Question: which of 13 films with (001) faces reaches an electron affinity of 3.6 eV, within 0.1 eV? Candidates are taken one by one and calculated with PBEsol in Quantum ESPRESSO 7.5. For each candidate, the mean nearest-neighbour distance is already available from earlier work. The table lists them.

| candidate | crystal structure | film | mean nearest-neighbour distance (Å) |
|---|---|---|---|
| LiGaO2(001) | I4_1/amd | 10.7 Å | 1.97 |
| Hf3W2O10(001) | – | 8 Å, W at the surface | 1.93 |
| LiCl(001) | rock salt | 12.8 Å | 2.48 |
| YNbO4(001) | P2/c | 13.1 Å | 1.94 |
| SrZrO3(001) | Pnma | 8.6 Å | 2.11 |
| Cs2Se(001) | Pnma | 16.0 Å | 3.46 |
| La2O3(001) | P-3m1 | 18.1 Å | 2.42 |
| PbTe(001) | rock salt | 9.6 Å | 3.13 |
| ZrGeSeO3(001) | – | 10 Å, Se at the surface | 1.94 |
| CaSe(001) | rock salt | 8.8 Å | 2.90 |
| KCl(001) | rock salt | 12.5 Å | 3.10 |
| ZrO2(001) | P4_2/mnm | 4.8 Å | 2.00 |
| ZnO(001) | rock salt | 14.9 Å | 2.13 |

To choose among the candidates, we use what earlier results show for films with (001) faces: a larger mean nearest-neighbour distance mostly comes with a smaller electron affinity.

First calculated: LiCl(001), giving 1.1 eV. The result is too low. We move to a crystal with a smaller mean nearest-neighbour distance, Hf3W2O10(001) (1.93 Å), which gives 3.6 eV. That matches the target 3.6 eV within the tolerance, and the search ends after two runs.